Dependence of the density of CoF2 (P4_2/mnm) on the biaxial strain in the (001) plane

For CoF2 (P4_2/mnm), the biaxial strain in the (001) plane is varied until the calculated density equals 4.637 g/cm³ within 0.009 g/cm³. All runs use PBE in GPAW 26.7.0. Calculations are available only at the settings -3.6, -2.4, -1.2 and 0 %.

A first calculation at 0 % gives a value of 4.458 g/cm³. The value so far is too low. Since stretching a crystal usually lowers its density, the next run used -2.4 %, which gave 4.576 g/cm³. A straight line fitted to the previous two runs crosses the target at about -3.6 %. The next calculation uses the closest available setting, -3.6 %, and yields 4.638 g/cm³. This is close enough to the target of 4.637 g/cm³, and the search stops.

All of the runs described so far are collected in the following table in the order in which they were made.

```
strain (%),density (g/cm³)
0,4.458
-2.4,4.576
-3.6,4.638
```